The target was a mean nearest-neighbour distance of 2.0295 Å for PbTeO3 (P2_1/m), within 0.0008 Å, reached by varying the strain along [010] under uniaxial stress. The calculations used PBEsol in VASP. Runs were possible only at -2, -1, 0, +1 and +2 %.

At 0 %, the first run gave 2.0243 Å. The last value came out too low. As stretching a crystal usually moves its atoms apart, the appropriate side was clear, and +2 % produced 2.0317 Å. A straight line through the two latest runs gave about +1.4 % for the target, so the next run was at +1 %, the closest available. It gave 2.0279 Å. Between +1 % and +2 %, adjacent among the available settings, the result passed through 2.0295 Å. Neither run was within the tolerance, however. The best was +1 % (2.0279 Å). Linear interpolation placed the target at roughly +1.4 %.